This search goes through 9 crystals of space group P4/nmm that contain phosphorus for a Debye temperature of 277.4 K, within 9.0 K. MACE-MPA-0 calculations in MACE 0.3.16 treat one candidate at a time. Each candidate's mean atomic mass, known beforehand, is given below.

| candidate | mean atomic mass (u) |
|---|---|
| NaMnP | 36.3 |
| TaSiP | 80.0 |
| Li2CeP2 | 43.2 |
| TaPO5 | 41.7 |
| NaZnP | 39.8 |
| WPO5 | 42.1 |
| In2AsP | 83.9 |
| NbPO5 | 29.1 |
| MgSnP | 58.0 |

The choice is guided by earlier results for crystals of space group P4/nmm that contain phosphorus: where the mean atomic mass is higher, the Debye temperature is mostly lower.

Starting with Li2CeP2 gives 339.9 K. The last result is too high. A higher mean atomic mass points to MgSnP (58.0 u), which gives 277.4 K. A match. Search finished after two runs.